## Identification of a crystal with a given maximum zone-centre phonon frequency without LO shift among crystals that contain tin

The aim is to identify, among 11 crystals that contain tin, a crystal with a maximum zone-centre phonon frequency without LO shift within 20.00 cm⁻¹ of 196.21 cm⁻¹. The maximum zone-centre phonon frequency without LO shift is obtained with PBE+D3 in CP2K for a single candidate at a time.

Listed below is the bulk modulus of each candidate, as found in earlier calculations.

| candidate | structure | bulk modulus (GPa) |
|---|---|---|
| SiSnC2 | P6_3mc | 157.7 |
| Sn3N4 | P6_3/m | 103.0 |
| SnPbCl6 | R3 | 12.8 |
| GeSn3C2 | Imm2 | 81.5 |
| Ge9Sn | Imm2 | 53.9 |
| In2Ag4SnSb | Pmm2 | 64.9 |
| GeSn2Sb | Cm | 52.5 |
| Sn2TeSeS2 | P3m1 | 29.1 |
| ZnSnSeC | I2_12_12_1 | 78.0 |
| CdSnN2 | P-4m2 | 111.3 |
| SiGeSn2 | R3m | 49.0 |

The choice follows a trend seen in earlier results for crystals that contain tin, in which a higher bulk modulus mostly goes with a higher maximum zone-centre phonon frequency without LO shift.

The first calculation concerns CdSnN2, and the result is 543.61 cm⁻¹.

Being too high, this result points to a crystal with a lower bulk modulus. The choice falls on GeSn2Sb (52.5 GPa), which yields 150.76 cm⁻¹.

The last two results, joined by a straight line, suggest a bulk modulus of about 59.3 GPa. Among the candidates not yet calculated, Ge9Sn (53.9 GPa) is closest. It gives 266.85 cm⁻¹.

The search is concluded with a negative result. According to the results so far and the rule applied, the bulk modulus of the sought crystal ought to lie in the interval from 52.5 GPa to 53.9 GPa. Every untried candidate lies outside it. The closest value recorded is 150.76 cm⁻¹, for GeSn2Sb.